# Selecting among crystals that contain carbon by Fermi velocity

Which of 10 crystals that contain carbon has a Fermi velocity of 4.1 ×10⁵ m/s, within 0.1 ×10⁵ m/s? To answer this, the Fermi velocity is calculated for one candidate at a time with LDA in ABINIT.

Earlier calculations provide the mean nearest-neighbour distance of every candidate, as listed in the following table.

```json
[
  {"candidate": "VMoC2", "structure": "P-3m1", "mean nearest-neighbour distance (Å)": 2.11},
  {"candidate": "CrC", "structure": "WC type", "mean nearest-neighbour distance (Å)": 2.01},
  {"candidate": "Zr2PC", "structure": "R-3m", "mean nearest-neighbour distance (Å)": 2.41},
  {"candidate": "HfNbC2", "structure": "P4/mmm", "mean nearest-neighbour distance (Å)": 2.24},
  {"candidate": "ZrMoC2", "structure": "P-6m2", "mean nearest-neighbour distance (Å)": 2.19},
  {"candidate": "TiNbC2", "structure": "P4/mmm", "mean nearest-neighbour distance (Å)": 2.17},
  {"candidate": "ZrVC2", "structure": "P4/mmm", "mean nearest-neighbour distance (Å)": 2.18},
  {"candidate": "Ta2C", "structure": "CdI2 type", "mean nearest-neighbour distance (Å)": 2.16},
  {"candidate": "TiTaC2", "structure": "R-3m", "mean nearest-neighbour distance (Å)": 2.16},
  {"candidate": "HfTaC2", "structure": "P4/mmm", "mean nearest-neighbour distance (Å)": 2.24}
]
```

For crystals that contain carbon, previous results indicate that the mean nearest-neighbour distance and the Fermi velocity tend to rise together, a larger mean nearest-neighbour distance mostly accompanying a higher Fermi velocity. The next candidate is chosen with this in mind. The search starts with ZrMoC2, which gives 4.4 ×10⁵ m/s. The result is above the target, which points to a crystal with a smaller mean nearest-neighbour distance. TiNbC2, whose mean nearest-neighbour distance is 2.17 Å, gives 6.5 ×10⁵ m/s. With TiNbC2 the result moves the wrong way, so the mean nearest-neighbour distance is only a rough guide. The search continues from here. Since the result exceeds the target, VMoC2 is chosen next for its smaller mean nearest-neighbour distance of 2.11 Å. Its value is 3.2 ×10⁵ m/s. That falls short, so the next candidate is Ta2C, with a larger mean nearest-neighbour distance of 2.16 Å. The calculation gives 4.0 ×10⁵ m/s. Being within the tolerance, this crystal satisfies the search, and no further candidates are examined.